We want to know at what biaxial strain in its plane the band gap of PbBr2 (single layer) comes to 2.59 eV, give or take 0.01 eV. To find out, we run PBEsol in VASP. Runs can only be done at the following settings: 0, +1.2, +2.4 and +4.8 %.

Starting at 0 %, we obtain 2.67 eV. The first run used the setting at one end of the range, and its result was already too high. That leaves only the settings on one side, so the next run uses +1.2 %, which gives 2.60 eV. The result lies within the tolerance, which completes the search.